A search among crystals that contain gallium for a given Young's modulus

Calculations with SevenNet-0 in SevenNet are made one candidate at a time to find which of 12 crystals that contain gallium has a Young's modulus of 30 GPa, within 4 GPa. For each candidate, the mean nearest-neighbour distance from previous calculations is given in the table below.

\begin{tabular}{lrr}
\hline
candidate & structure & mean nearest-neighbour distance (Å) \\
\hline
Nb2GaInO8 & P2 & 1.958 \\
AlGa2As3 & Cm & 2.482 \\
GaWS4 & C2/m & 2.344 \\
Ga2In3Sb2As3 & R3m & 2.627 \\
Cr2GaAuO4 & C2/m & 2.028 \\
AlGaIn2Se6 & P-6m2 & 2.601 \\
AlGaSbP & Pmm2 & 2.469 \\
GaIn4AsP4 & R3m & 2.525 \\
GaCuO2 & R3m & 1.911 \\
GaIn4Bi3As2 & I-4m2 & 2.781 \\
Ga2CuAgTe3Se & P1 & 2.552 \\
Ga5Sb2As2P & R3m & 2.502 \\
\hline
\end{tabular}

In earlier results for crystals that contain gallium, the Young's modulus is mostly lower when the mean nearest-neighbour distance is larger. This relation is used to select the next candidate. The calculation for GaIn4AsP4, chosen first, gives a Young's modulus of 62 GPa. Too high. Moving to a larger mean nearest-neighbour distance, the next candidate is GaIn4Bi3As2 (2.781 Å), with a result of 30 GPa. This matches the target within the tolerance, so this crystal is the one sought.